Here, PBE calculations in Quantum ESPRESSO 7.5 locate the strain along [001] under uniaxial stress that gives Ba2TiSnO6 (P4/mmm) a band gap of 2.10 eV to within 0.01 eV. Only the settings 0, +1, +2 and +3 % are available for this search.

The search begins at 0 %, which yields 2.16 eV.
The first result, from a setting at the end of the range, lies above the target. The remaining settings all lie on one side, and the search picks +1 % from them. This run returns 2.13 eV.
By a linear estimate from the last two runs, the target lies at about +2.0 %. At the nearest setting, +2 %, the result is 2.10 eV.
This result is close enough to 2.10 eV, and the search ends after three runs.

All runs appear below in the sequence in which they were carried out.

| strain (%) | band gap (eV) |
|---|---|
| 0 | 2.16 |
| 1 | 2.13 |
| 2 | 2.10 |